At which biaxial strain in the (0001) plane does the mean nearest-neighbour distance of Hf5CN4 (R-3m) reach 2.228 Å, within 0.001 Å? I answer this question with calculations using PBEsol in VASP. Calculations are available only at the following settings: -3.6, -2.4, -1.2 and 0 %.

I started the search at 0 %, where the value comes out as 2.248 Å. It is known that stretching a crystal usually moves its atoms apart. With the current value too high, this points me towards −1.2 %, where the result is 2.238 Å. A linear estimate from the last two results places the target near −2.4 %. I therefore ran at −2.4 %, the closest setting available, which gives 2.228 Å. This lies within the tolerance of the target, so I end the search here, after three runs.